## Finding a target band gap among crystals of four elements

The search covers 8 crystals of four elements. Target: a band gap of 3.684 eV, within 0.100 eV. Each run is one G0W0@PBE calculation in VASP for one candidate. The structures used here come from an earlier relaxation with PBE. For every candidate, we already know the mean atomic mass:

```
candidate	structure	mean atomic mass (u)
BaSrTeO	P4/mmm	92.1
Al4Sb2AsP	P-42m	57.2
GaInBi2O6	P-6m2	69.8
NaCNO	R3m	16.3
SrTi2PbO6	P4mm	48.7
NaBiSeS	R3m	85.8
ScAl2InO6	P-3m1	31.0
Ca2ZrTiO6	Fm-3m	31.5
```

Earlier results for crystals of four elements give a useful rule. A higher mean atomic mass mostly comes with a smaller band gap. So the mean atomic mass guides the choice.

The search begins with ScAl2InO6, which gives 4.481 eV.

The result is above the target. Next: a crystal with a higher mean atomic mass, namely SrTi2PbO6 (48.7 u). Result: 3.306 eV.

Too low. We move to a lower mean atomic mass and pick Ca2ZrTiO6, whose mean atomic mass is 31.5 u. This gives 4.009 eV.

The search ends here without a match. The results so far and the search rule place the wanted mean atomic mass between 31.5 u and 48.7 u. No untried candidate falls in that range. The closest result is that of Ca2ZrTiO6, at 4.009 eV.